The aim was to find the biaxial strain in the (001) plane at which the mean nearest-neighbour distance of Ti3CN2 (P2_1/m) reached 2.122 Å, within 0.001 Å. This was done with PBE calculations in Quantum ESPRESSO. Only the settings -3, -2, -1 and 0 % were available for the runs.

A first run was made at −1 % and gave 2.114 Å. The result up to this point had been too low. As stretching a crystal usually moves its atoms apart, 0 % lay on the side that should correct this, and it gave 2.122 Å. That value was close enough to 2.122 Å, and no further runs were made. In total the search took two runs.